### Tuning the volume per atom of WN (WC type) by strain along [11-20] under uniaxial stress

Goal: find the strain along [11-20] under uniaxial stress at which the volume per atom of WN (WC type) reaches 10.262 Å³, within 0.008 Å³. Calculated with PBE in the unnamed code. The available settings are -1.5, -0.75, 0, +0.75 and +1.5 %. Nothing in between can be run.

First calculation at 0 % gives 10.337 Å³. Value too high at this point. Stretching a crystal usually gives it more volume, so we try -0.75 % next. The run gives 10.299 Å³.

By a straight line through the last two points, the target lies at about -1.48 %. The run at -1.5 %, the closest setting available, gives 10.260 Å³. Close enough to 10.262 Å³. Search done after three runs.